The aim is to find the biaxial strain in the (0001) plane that brings the density of ZnS (R3m) to 4.16 g/cm³, within 0.01 g/cm³. This is done by a sequence of calculations with Stillinger-Weber in LAMMPS. The settings open to calculation are restricted to -3, -2, -1 and 0 %.

The starting point is 0 %, for which 4.10 g/cm³ is found. Because the current result is too low and stretching a crystal usually lowers its density, the search proceeds to -2 %. The value found there is 4.16 g/cm³. The deviation from the target of 4.16 g/cm³ is within the tolerance, so the search stops here, after two runs in all.